The biaxial strain in the (0001) plane at which CuSn (P6/mmm) has a volume per atom of 18.04 Å³ (tolerance 0.02 Å³) is determined from a series of LDA calculations with SIESTA. Calculations are available only at -1.2, 0, +1.2 and +2.4 %.

The first run, at +1.2 %, gives 18.34 Å³. It is known that stretching a crystal usually gives it more volume. As the value so far is too high, the search continued with -1.2 %. The result was 18.03 Å³. This meets the target within the tolerance. No further runs were made. Exactly 18.04 Å³ corresponds, by interpolation between the runs, to about -1.12 %.